## Finding the strain along [001] under uniaxial stress that gives TiSiO4 (C2) a chosen volume per atom

Calculations with MACE-MPA-0 in MACE 0.3.16 determine the strain along [001] under uniaxial stress that brings the volume per atom of TiSiO4 (C2) to 19.059 Å³ within 0.040 Å³. Calculations can be run at 0, +1.5, +3 and +4.5 % and at no other settings.

First run at +1.5 % gives 18.649 Å³.

+4.5 % comes next, because the value is too low and stretching a crystal usually gives it more volume. It yields 19.129 Å³.

The target lies between the results at +1.5 % and +4.5 %, so next +3 %: 19.036 Å³.

That matches 19.059 Å³ within tolerance, and the search stops here, after three runs.